At which biaxial strain in the (010) plane does the density of states near the Fermi level of TiNb (Cmmm) come to 1.758 states/eV per atom, within 0.006 states/eV per atom? Calculations with PBE in VASP 6.6.1 answer this. You may choose from 0, +1, +2 and +3 %, and no other settings are possible.

A first calculation at 0 % yields 1.726 states/eV per atom. Since the starting setting was an extreme one and its result came out too low, the search can only move in one direction. Trying +1 % gives 1.755 states/eV per atom. This result lies within the tolerance, and the search ends here.